Which crystal to pick among crystals that contain aluminium for a target minimum direct gap

We looked for a crystal among 14 crystals that contain aluminium whose minimum direct gap is 5.8 eV, within 0.1 eV, calculating one candidate at a time using PBE+D4 in CP2K 2026.2. Structures were relaxed with PBE first, and the properties were then calculated on those fixed structures with a different method. The table below gives the mean atomic mass of each candidate, which is known beforehand.

```json
[
  {"candidate": "Al2GaN3", "structure": "Cm", "mean atomic mass (u)": 27.6},
  {"candidate": "AlGa4Sb3AsP", "structure": "Cm", "mean atomic mass (u)": 77.7},
  {"candidate": "AlGa2InO6", "structure": "Cm", "mean atomic mass (u)": 37.7},
  {"candidate": "GaAlN2", "structure": "P3m1", "mean atomic mass (u)": 31.2},
  {"candidate": "AlInHgSe2O2", "structure": "C2", "mean atomic mass (u)": 76.0},
  {"candidate": "Al2GaInO6", "structure": "Cm", "mean atomic mass (u)": 33.5},
  {"candidate": "Al3AsP2", "structure": "P3m1", "mean atomic mass (u)": 36.3},
  {"candidate": "Al2Ga5InP8", "structure": "Cm", "mean atomic mass (u)": 47.8},
  {"candidate": "Al2O3", "structure": "R-3c", "mean atomic mass (u)": 20.4},
  {"candidate": "Al2GaAs2P", "structure": "Imm2", "mean atomic mass (u)": 50.8},
  {"candidate": "AlGa3AsP3", "structure": "Cm", "mean atomic mass (u)": 50.5},
  {"candidate": "Al2InSb3", "structure": "P3m1", "mean atomic mass (u)": 89.0},
  {"candidate": "AlIn2N3", "structure": "Cmc2_1", "mean atomic mass (u)": 49.8},
  {"candidate": "Al5As3P2", "structure": "R3m", "mean atomic mass (u)": 42.2}
]
```

Earlier data on crystals that contain aluminium point the way here. Those with a higher mean atomic mass mostly show a smaller minimum direct gap.

Starting with Al2InSb3, the calculated minimum direct gap is 0.5 eV.

The value falls short, which points to a crystal with a lower mean atomic mass. Next is Al2O3 (20.4 u), giving 5.8 eV.

At 5.8 eV, the Al2O3 result meets the target, and two runs were needed in all.